# The effective electron mass of crystals that contain oxygen: a screening for a specified value

From a set of 11 crystals that contain oxygen, a crystal with an effective electron mass of 0.9 mₑ, within 0.1 mₑ, is to be found. For this, PBE calculations in VASP 6.6.1 are carried out on one candidate after another. The following table gives, for each candidate, the band gap taken from earlier calculations.

| candidate | structure | band gap (eV) |
|---|---|---|
| ZrSnPb2O6 | Fm-3m | 2.5 |
| ZnSnO3 | Ibam | 1.4 |
| SiO2 | P4_12_12 | 5.5 |
| NaBiO2 | I4_1/amd | 1.1 |
| ScTaO4 | I4_1md | 3.2 |
| La3ScCl4O4 | I4mm | 4.0 |
| NaYZr2O6 | Fm-3m | 2.5 |
| Ta2Pb4O9 | P-3m1 | 2.3 |
| ZrGe2O6 | Immm | 0.6 |
| SrY2SnO6 | R32 | 1.3 |
| TaSbO5 | Pm | 1.0 |

In earlier results for crystals that contain oxygen, the effective electron masses and band gaps mostly rise together: a larger band gap goes with a larger effective electron mass. The search draws on this.

The search starts with NaYZr2O6, for which the calculation gives 0.5 mₑ. Because the result lies below the target, the choice falls on a crystal with a larger band gap, namely ScTaO4 (3.2 eV). The calculated value is 0.9 mₑ. The target is met by ScTaO4, with 0.9 mₑ, after two runs.